For NbMnB4 (Pmmm), the strain along [010] under uniaxial stress required for a uniaxial stress of 6.315 GPa within 1.000 GPa is located by successive PBEsol runs in the unnamed code. Calculations are available only at the following settings: -3, -1.5, +1.5 and +3 %.

The first run, at −1.5 %, gives −6.051 GPa.
The result so far is too low. Given that more stretching needs more tensile stress, +3 % is chosen next and yields 10.673 GPa.
From a straight line through the last two runs, the target lies at about +1.8 %. The run at +1.5 %, the closest available setting, gives 5.739 GPa.
As this is within tolerance of the target value, no further runs are needed.

The complete run sequence, in order of execution, is given below.

| strain (%) | uniaxial stress (GPa) |
|---|---|
| −1.5 | −6.051 |
| 3 | 10.673 |
| 1.5 | 5.739 |